Which strain along [1-100] under uniaxial stress brings the mean nearest-neighbour distance of CoCu5Ag2 (P3m1) to a set value

For CoCu5Ag2 (P3m1), the mean nearest-neighbour distance is to be brought to 2.577 Å, within 0.001 Å, by choosing the strain along [1-100] under uniaxial stress. Calculations with PBE in VASP 6.6.1 at different settings settle the question. Here the available settings are -2.25, -1.5, -0.75 and 0 %, and results exist for no others.

The search opens with a run at 0 %, which gives 2.581 Å. We know that stretching a crystal usually moves its atoms apart. With the value so far too high, this tells us to continue with −0.75 %, and that run yields 2.577 Å. This is within the tolerance, so the search ends here after two runs.